Search for a specified maximum zone-centre phonon frequency without LO shift in crystals with the half-Heusler structure

The aim is to find, among 10 crystals with the half-Heusler structure, one whose maximum zone-centre phonon frequency without LO shift equals 257.9 cm⁻¹ within 4.0 cm⁻¹. Candidates are calculated one at a time with PET-OMat-S, using UPET.

Earlier calculations provide the bulk modulus of each candidate, listed as follows.

```
candidate  bulk modulus (GPa)
AlCuPt                    131
HfAlAu                    128
NiCuSi                    147
TiNiGe                    145
HfNiGe                    142
AlGaAu                     84
TmNiP                     123
NbNiSi                    181
ZrNiGe                    139
TmNiAs                    109
```

Among crystals with the half-Heusler structure, a higher bulk modulus mostly goes with a higher maximum zone-centre phonon frequency without LO shift, according to earlier results. The search uses this trend. The first candidate is NiCuSi, with a calculated maximum zone-centre phonon frequency without LO shift of 306.6 cm⁻¹. This is above the target, so a crystal with a lower bulk modulus is next: TmNiAs, with 109 GPa. It gives 190.1 cm⁻¹. Drawing a straight line through the last two points gives a bulk modulus of about 131 GPa for the target. AlCuPt, with 131 GPa, is the nearest of those left and gives 257.3 cm⁻¹. This crystal is therefore the one sought, found after three runs.